The task is to find the share of Al replaced by Ga that brings the lattice parameter c of AlCdAsSe (R3m) to 20.8701 Å. A deviation of up to 0.0070 Å is accepted. We use r2SCAN in VASP 6.6.1. The calculations can be done at 0, 33.3, 66.7 and 100 % only.

A first run at 66.7 % gives 20.8254 Å.

This value is too low. With only one run, the direction is open. A second run at 100 % gives 20.8674 Å.

This matches the target within the tolerance, so the search ends after two runs.